Target: an effective hole mass of 0.24 mₑ, within 0.06 mₑ, among 11 crystals of three elements. Each candidate is calculated in turn with PBEsol in Quantum ESPRESSO. Earlier calculations give the following values of band gap for the candidates.

| candidate | band gap (eV) |
|---|---|
| YTaO4 (P2/c) | 4.015 |
| Zn4CdSe5 (R3m) | 0.781 |
| RbAuSe (Cmcm) | 1.672 |
| TiSi3O8 (P-43m) | 2.740 |
| RbTaN2 (R-3m) | 0.923 |
| Zr3GeO8 (I-42m) | 4.065 |
| AuIrS2 (R-3m) | 0.945 |
| ZnGeO2 (Pmc2_1) | 2.057 |
| CaLiP (P-62m) | 1.280 |
| HfGeO4 (Pmmn) | 1.145 |
| BaMg2As2 (P-3m1) | 1.028 |

Previous results for crystals of three elements indicate that a larger band gap mostly comes with a larger effective hole mass. Candidates were chosen with this in mind. A first calculation, for TiSi3O8, gives 2.38 mₑ. The result is too high, so a crystal with a smaller band gap is taken next: Zn4CdSe5, with 0.781 eV. It gives 0.27 mₑ. This crystal is the one sought, and the search ends.